## A crystal with a target volume per atom among crystals that contain cadmium

Which of 11 crystals that contain cadmium has a volume per atom of 31.4 Å³, within 0.4 Å³? I worked through them one at a time with PET-MAD-S 1.6+D3(BJ) calculations in UPET. For each candidate I already had the mean atomic mass, shown in this table.

\begin{tabular}{lr}
\hline
candidate & mean atomic mass (u) \\
\hline
Cs2Cd2Br3Cl3 (Pmm2) & 84 \\
Zn2CdHgTe4 (R3m) & 119 \\
In2CdS4 (spinel) & 67 \\
Cd2TeS (P3m1) & 96 \\
Zn2CdSe3 (Imm2) & 80 \\
ZnCdSiS4 (Imma) & 48 \\
In2CdSe4 (Aem2) & 94 \\
Cd4Hg2TeS5 (P3m1) & 95 \\
MgCdTe2 (I-42d) & 98 \\
Zn2Cd4Te3S3 (C2) & 88 \\
CdHgTeSe (R3m) & 130 \\
\hline
\end{tabular}

I chose the next candidate using a trend from earlier results: for crystals that contain cadmium, a higher mean atomic mass mostly means a larger volume per atom. I started with In2CdS4, which gives 22.8 Å³. To bring the value up, Zn2CdHgTe4 is chosen for its higher mean atomic mass (119 u). Result: 31.2 Å³. This crystal is the one I was searching for.